The question was what biaxial strain in the (11-20) plane brings the minimum direct gap of Zr2SN2 (P-3m1) to 2.864 eV, give or take 0.005 eV. I searched for the answer with HSE06@PBE in GPAW 26.7.0. The structures themselves come from an earlier relaxation with PBEsol. The settings available to me are -2.4, -1.2, 0, +1.2 and +2.4 %, and nothing in between.

My first run, at 0 %, gave 2.787 eV. This was too low. To see which way the value moves, I ran +1.2 % as well and got 2.822 eV.

The last two runs, joined by a straight line, point to about +2.6 %. I went with +2.4 %, the closest I could do, which gave 2.864 eV. This meets the target of 2.864 eV within the tolerance, and I ended the search after three runs.

The table below collects the runs described above, in the order in which I made them.

<table>
<tr><th>strain (%)</th><th>minimum direct gap (eV)</th></tr>
<tr><td>0</td><td>2.787</td></tr>
<tr><td>1.2</td><td>2.822</td></tr>
<tr><td>2.4</td><td>2.864</td></tr>
</table>